# Target transverse strain of HfO2 (P2_1/c): determination of the strain along [010] under uniaxial stress

Target: a transverse strain of -1.05 % for HfO2 (P2_1/c), within 0.10 %, set by strain along [010] under uniaxial stress. Runs use PET-OMAD-S in UPET. The accessible settings are limited to -3, -1.5, +1.5 and +3 %.

First run: +3 %, with -1.37 %. The current value is too low. It is known that a crystal that is stretched in one direction usually shrinks across it, so the search moves to +1.5 % and obtains -0.78 %. Between the neighbouring settings +1.5 % and +3 %, the results pass the target -1.05 % without either coming within the tolerance. Setting +1.5 % comes closest, with -0.78 %. By linear interpolation the target would be reached at about +2.2 %.